# FeN (zinc blende): setting the mean nearest-neighbour distance by biaxial strain in the (001) plane

At what biaxial strain in the (001) plane does the mean nearest-neighbour distance of FeN (zinc blende) reach 1.8015 Å, within 0.0008 Å? Calculations with PBEsol in Quantum ESPRESSO 7.5 answer this. Each run must use one of the listed settings. These are -2.4, -1.2, 0, +1.2 and +2.4 %.

First try: 0 %. This gives 1.8077 Å. Our value is too high. Because stretching a crystal usually moves its atoms apart, the search moves toward -2.4 %. That run gives 1.8020 Å. This is within the tolerance. The search ends.